Screening of crystals that contain iridium for mean nearest-neighbour distance

For 10 crystals that contain iridium, the question is which one reaches a mean nearest-neighbour distance of 1.9372 Å within 0.0300 Å. One candidate after another is calculated with AM05, using VASP 6.6.1. For all candidates, the mean atomic mass is known already, as listed here.

| candidate | structure | mean atomic mass (u) |
|---|---|---|
| IrSb3 | Im-3 | 139.38 |
| InCuAgIr | Pmmm | 119.61 |
| FeIr2Sn3 | Cmmm | 132.74 |
| TiIrW2O8 | Cmm2 | 61.31 |
| Al2Ir | P-62m | 82.06 |
| PtIrSi2 | Pmc2_1 | 110.87 |
| TiAlCuIr | F-43m | 82.65 |
| IrRuW2O8 | Cmm2 | 65.75 |
| Cu2Ir | I4/mmm | 106.44 |
| VIrRuGe | P4mm | 104.22 |

Previous results show a trend within crystals that contain iridium: a higher mean atomic mass mostly goes with a larger mean nearest-neighbour distance. The search uses this to choose. First in line is PtIrSi2. Its calculated mean nearest-neighbour distance is 2.4045 Å. The value is above the target. Moving to a lower mean atomic mass, the search turns to TiIrW2O8 (61.31 u), which gives 1.9423 Å. Since its value falls within the tolerance, this crystal is the one sought.